For ScAlN2 (R-3m), the task is to find the strain along [11-20] under uniaxial stress at which the volume per atom comes to 10.09 Å³, give or take 0.01 Å³. The runs were done with optB88-vdW in CP2K 2026.2. One thing to be aware of is that the setting cannot be varied freely. Runs are possible at 0, +1, +2 and +3 % and at no other values.

Starting at 0 %, the value is 9.92 Å³. The current result is too low, and stretching a crystal usually gives it more volume. Putting those two together, the next setting to try was +1 %. It gave 9.98 Å³. The last two points, joined by a straight line, hit the target at about +2.8 %. The nearest setting to that is +3 %, which comes out at 10.10 Å³. Since this is within the tolerance, the search is finished, with three runs in total.